For Si3Sn9O16 (C222), the biaxial strain in the (001) plane is sought at which its mean nearest-neighbour distance comes to 1.9215 Å, within 0.0009 Å, by means of PET-MAD-S 1.6 calculations performed with UPET 0.3.1. Calculations are available only at -3, -1.5, 0, +1.5 and +3 %, so the answer can be given only in terms of these settings.

The first setting tried is 0 %, which gives 1.9151 Å. The value obtained so far is too low, and since stretching a crystal usually moves its atoms apart, the next run was placed at +3 %, which gave 1.9219 Å. Since this agrees with the target of 1.9215 Å within the tolerance, no further runs are needed.